## Crystals that contain carbon: selection by maximum zone-centre phonon frequency without LO shift

Which of 11 crystals that contain carbon has a maximum zone-centre phonon frequency without LO shift of 496.83 cm⁻¹, within 50.00 cm⁻¹? To answer this, the maximum zone-centre phonon frequency without LO shift is computed with r2SCAN, using VASP, for one candidate at a time.

The following table summarizes the mean nearest-neighbour distance of the candidates, as obtained in earlier calculations.

| candidate | mean nearest-neighbour distance (Å) |
|---|---|
| CaCN2 (R-3m) | 1.5388 |
| TaVC2 (P4/mmm) | 2.1671 |
| ReC2 (P6_3/mmc) | 2.1198 |
| TaC (WC type) | 2.2700 |
| Ge3C (P3m1) | 2.1329 |
| Cs2PtC2 (P-3m1) | 2.2360 |
| SiC (wurtzite) | 1.8825 |
| MgScGaC2 (P-4m2) | 2.2538 |
| Si5PbC6 (P31m) | 1.9116 |
| ZrTa2C3 (P-3m1) | 2.2536 |
| Al2CO (P-4m2) | 1.9239 |

In earlier results for crystals that contain carbon, those with a larger mean nearest-neighbour distance mostly had a lower maximum zone-centre phonon frequency without LO shift. The search relies on this trend when choosing candidates.

The search begins with SiC, and the calculation gives 847.37 cm⁻¹.

Since the result is above the target, a crystal with a larger mean nearest-neighbour distance is chosen next. This is Ge3C, whose mean nearest-neighbour distance is 2.1329 Å, and its result is 621.05 cm⁻¹.

Because the last result is too high, the search moves to a crystal with a larger mean nearest-neighbour distance, namely TaVC2 (2.1671 Å). The result is 684.36 cm⁻¹.

Here the rule of thumb fails: TaVC2 moves the result away from the target. The mean nearest-neighbour distance alone cannot predict the outcome, so the search proceeds. Because the last result is too high, the search moves to a crystal with a larger mean nearest-neighbour distance, namely ZrTa2C3 (2.2536 Å). The result is 657.29 cm⁻¹.

The result lies above the target, so the search turns to TaC, whose mean nearest-neighbour distance of 2.2700 Å is larger. Its calculated value is 498.46 cm⁻¹.

Since this result is within the tolerance of the target value, the search among the candidates is complete.